We want to know the pressure at which AlCuIr (C2/m) has a density of 11.935 g/cm³, to within 0.050 g/cm³. The runs below were done with PBE in VASP 6.6.1. Results can be looked up for the settings 0, 2, 4 and 8 GPa, but not for any intermediate setting.

We start at 0 GPa, which gives 11.537 g/cm³.

We know that pressure raises the density. With the value too low, the next run uses 4 GPa and gives 11.786 g/cm³.

A linear estimate from the last two runs puts the target near 6.4 GPa. We use the closest available setting, 8 GPa, and get 12.016 g/cm³.

For the settings available, 11.935 g/cm³ cannot be hit. It lies between the results of the neighbouring settings 4 GPa and 8 GPa, and neither is within the tolerance. The nearest result is 12.016 g/cm³, from 8 GPa. Drawing a straight line between the two gives about 6.6 GPa for the target.